Finding a chosen transverse speed of sound among crystals that contain antimony

Among 14 crystals that contain antimony, one is wanted with a transverse speed of sound of 3.42 km/s, give or take 0.07 km/s. The transverse speed of sound comes from SevenNet-l3i5+D3(BJ) calculations in SevenNet, run for one candidate at a time. For every candidate, the mean atomic mass is known in advance. Here it is:

| candidate | structure | mean atomic mass (u) |
|---|---|---|
| AlGaIn2Sb4 | Cm | 101.7 |
| Li2MgSb2O7 | I4/mmm | 32.8 |
| Ta6NbSbN8O8 | P1 | 64.2 |
| LiNbAgSbO6 | R3 | 42.5 |
| Al5GaIn2Sb4As4 | P1 | 76.3 |
| Al2GaInSbAs3 | Cm | 73.1 |
| TaBi2SbO8 | P2/c | 70.7 |
| YPtSb | half-Heusler | 135.2 |
| Li2SbOF5 | P3_1 | 27.4 |
| Ga4SbAs2P | Amm2 | 72.7 |
| AlGa2InSb4 | Cm | 96.0 |
| Sr4Sb2O | I4/mmm | 87.1 |
| In4SbAs2P | Amm2 | 95.2 |
| Sc3SbO6 | R3 | 35.3 |

Among crystals that contain antimony, a higher mean atomic mass has mostly gone with a lower transverse speed of sound in earlier results. That is a useful guide for picking the next candidate.

First up is Li2MgSb2O7, with a result of 3.82 km/s. That is above the target. Next comes LiNbAgSbO6, with a higher mean atomic mass of 42.5 u, and it gives 3.44 km/s. That is close enough to 3.42 km/s, which makes this the crystal the search was after.